The aim is to find, among 12 crystals of three elements, one with a minimum direct gap of 0.987 eV to within 0.050 eV. Each candidate is calculated in turn with optB88-vdW in CP2K. The crystal structures had been relaxed with rev-vdW-DF2 before these calculations. For every candidate, the mean atomic mass is known beforehand and given below.

| candidate | mean atomic mass (u) |
|---|---|
| Al3Ga5N8 (Pmm2) | 33.9 |
| Sn2SeS3 (P3m1) | 68.8 |
| WMoSe4 (P-3m1) | 99.3 |
| Zr2SeS3 (P3m1) | 59.6 |
| GeBi4Te7 (P-3m1) | 150.1 |
| MgGeO2 (P4mm) | 32.2 |
| WMo3Te8 (Imm2) | 124.4 |
| W2SeS3 (Cm) | 90.5 |
| InPO3 (R3m) | 38.8 |
| GeSb4Te7 (P-3m1) | 121.1 |
| InBN2 (Pmm2) | 38.4 |
| WMoTe4 (Pmma) | 131.7 |

The choice is guided by earlier results for crystals of three elements: where the mean atomic mass is higher, the minimum direct gap is mostly smaller.

First, InPO3: the result is 1.126 eV. This is too high, so the next candidate has a higher mean atomic mass: Zr2SeS3, with 59.6 u. It gives 0.959 eV. The target is met by Zr2SeS3, at 0.959 eV.